## Selection among sheets that contain hafnium by ionisation energy

We sought, among 11 sheets that contain hafnium, one with an ionisation energy of 5.51 eV, within 0.05 eV. The ionisation energy was calculated for one candidate at a time, using PBEsol in GPAW 26.7.0. The mean nearest-neighbour distance of each candidate, known from earlier calculations, is listed in the following table.

```
candidate    mean nearest-neighbour distance (Å)
Hf2SeS3                                    2.550
Zr3HfSe6S2                                 2.612
Hf3SnS8                                    2.543
ZrHf3Se7S                                  2.626
HfTeSe                                     2.723
HfSe3                                      2.545
ZrHfSnSe5S                                 2.607
ZrHfS6                                     2.334
Zr2HfSe6                                   2.661
ZrHf2SnS8                                  2.528
Hf2Pt2Se3S5                                2.477
```

The choice of the next candidate was based on earlier results for sheets that contain hafnium, in which a larger mean nearest-neighbour distance mostly accompanies a lower ionisation energy.

Starting with Zr3HfSe6S2, we obtain an ionisation energy of 5.64 eV.

Next, ZrHf3Se7S was chosen for its larger mean nearest-neighbour distance of 2.626 Å, since the previous value was too high. It yields 5.52 eV.

This crystal is therefore the one sought, and the search ended after two runs.